Among 13 crystals of four elements, one with a band gap of 2.06 eV ± 0.20 eV is sought. Each candidate is calculated in turn, using mBJ in VASP. Before these calculations, all structures had been relaxed with r2SCAN. Candidates, with mean atomic mass as already known:

```
candidate           mean atomic mass (u)
SrCaTi2O6 (Fm-3m)                  31.94
CaHgSO (P6_3mc)                    72.18
NaCuH2S2 (Pccm)                    25.45
AlGaInSb3 (P1)                     96.13
RbAlC2O6 (R-3)                     23.25
ZrSn2Pb3O9 (Pmm2)                  72.95
CaCr4CoO8 (F-43m)                  31.07
Zn2CdSeS2 (I-4m2)                  64.38
AlGa3Sb2As2 (Amm2)                 78.69
Ti2ZnGeO6 (R3)                     32.97
Zn2Pb3Te4Se (C2/m)                134.17
Ca2ZrHfO6 (Fm-3m)                  44.59
NaLaSn2O6 (Fm-3m)                  49.53
```

The choice relies on earlier results for crystals of four elements: where the mean atomic mass is higher, the band gap is mostly smaller. Candidate 1, CaCr4CoO8: band gap 2.87 eV. Above target. Ca2ZrHfO6, whose mean atomic mass is higher at 44.59 u, gives 4.62 eV. The result for Ca2ZrHfO6 moved away from the target, against the rule of thumb. Mean atomic mass is not all that counts. The search continues. A candidate with a higher mean atomic mass should bring the value down. The next one is AlGaInSb3, whose mean atomic mass is 96.13 u, and it gives 0.98 eV. By a linear estimate from the last two results, the target lies at about 80.84 u in mean atomic mass. Next is AlGa3Sb2As2 (78.69 u): 0.81 eV. For AlGa3Sb2As2 the result moved the wrong way. This shows that mean atomic mass alone does not determine the outcome. The search continues. Since the result is below target, Zn2CdSeS2 is chosen for its lower mean atomic mass of 64.38 u. It gives 2.78 eV. A straight line through the last two results puts the target at a mean atomic mass of about 69.61 u. Nearest among those left: CaHgSO (72.18 u), giving 2.06 eV. This is the crystal that was sought. The search ends.